### Selecting by maximum zone-centre phonon frequency without LO shift among crystals of four elements

My question here is which of 12 crystals of four elements reaches a maximum zone-centre phonon frequency without LO shift of 328.97 cm⁻¹, with a tolerance of 20.00 cm⁻¹. I answered it by calculating candidates one after another with PET-OMat-S in UPET. For each candidate the mean atomic mass is already known. It is listed in the following table.

| candidate | structure | mean atomic mass (u) |
|---|---|---|
| Ta2Si6Ge7C | P3m1 | 65.68 |
| MnFeNi9Pt | P4mm | 69.51 |
| InCuAuBi | P3m1 | 146.08 |
| Li2GaInI6 | Fm-3m | 95.98 |
| SrZrGa4Pd4 | P4mm | 88.34 |
| Ti2CoAuP2 | Pmn2_1 | 68.93 |
| YGaIn2N4 | Pmm2 | 55.54 |
| Y2Ru2SiGe | Pmn2_1 | 80.11 |
| NbVIr2O8 | Pmmm | 54.69 |
| MnFe2Ni12Pd | R-3m | 61.09 |
| Ti2Pt2SiGe | P-4m2 | 97.77 |
| Ge4SnSe3S2 | R-3m | 71.03 |

To choose among the candidates, I rely on a trend seen in earlier results for crystals of four elements: where the mean atomic mass is higher, the maximum zone-centre phonon frequency without LO shift is mostly lower.

1. For Ta2Si6Ge7C, the first candidate, I obtain 691.99 cm⁻¹.
2. Since the value exceeds the target, the next candidate should have a higher mean atomic mass. I chose Li2GaInI6 (95.98 u) and obtained 124.75 cm⁻¹.
3. A linear estimate from the last two results places the target near a mean atomic mass of 85.07 u. The closest remaining candidate is SrZrGa4Pd4 (88.34 u), which gives 274.13 cm⁻¹.
4. A straight line through the last two results puts the target at a mean atomic mass of about 85.54 u. Of the remaining candidates, Y2Ru2SiGe comes nearest, at 80.11 u, and it gives 330.44 cm⁻¹.

This is the crystal I was looking for, so the search ends here, after four runs.